This study searches 9 films with (10-10) faces for a surface energy of 2.15 J/m² within 0.08 J/m². Each candidate is evaluated in turn with PET-OMat-S as implemented in UPET.

The table below gives the mean nearest-neighbour distance of each candidate, taken from previous calculations.

| candidate | crystal structure | film | mean nearest-neighbour distance (Å) |
|---|---|---|---|
| AlAs(10-10) | wurtzite | 10.3 Å | 2.442 |
| CoAuAs2(10-10) | P-3m1 | 6.7 Å | 2.417 |
| ZrHfSn(10-10) | P-62m | 6.7 Å | 2.956 |
| Ca3Ag3SbAs2(10-10) | P-62m | 12.5 Å | 2.810 |
| RuMoP(10-10) | P-62m | 15.7 Å | 2.352 |
| ScHfSi(10-10) | P6_3/mmc | 16.1 Å | 2.779 |
| K3I2Br(10-10) | P-3m1 | 4.3 Å | 3.265 |
| ZrMn2(10-10) | P6_3/mmc | 12.6 Å | 2.565 |
| CoNi(10-10) | R-3m | 5.6 Å | 2.414 |

Previous results for films with (10-10) faces reveal an inverse correlation: those with a larger mean nearest-neighbour distance mostly exhibit a lower surface energy. This informs the order of evaluation.

ScHfSi(10-10) is calculated first and gives 1.51 J/m². Since the result lies below the target, the next candidate should have a smaller mean nearest-neighbour distance. The choice is ZrMn2(10-10) (2.565 Å), giving 2.11 J/m². The target is reproduced within the tolerance, and this crystal is accordingly selected.